The question is which strain along [0001] under uniaxial stress brings the uniaxial stress of SiO2 (P6_222) to -1.271 GPa within 0.200 GPa. I calculate this with PET-OMat-S+D3(BJ) in UPET 0.3.1. Runs were possible only at -1.6, -0.8, +0.8 and +1.6 %, so the answer is limited to these settings.

Starting at -0.8 %, I get -0.793 GPa. The value so far is too high. Since more stretching needs more tensile stress, I moved to -1.6 %, which gave -1.549 GPa. The closest result I obtained is -1.549 GPa, for -1.6 %. It is not within the tolerance of the target. The neighbouring settings -1.6 % and -0.8 % bracket -1.271 GPa, and a straight line between their results crosses it at about -1.31 %.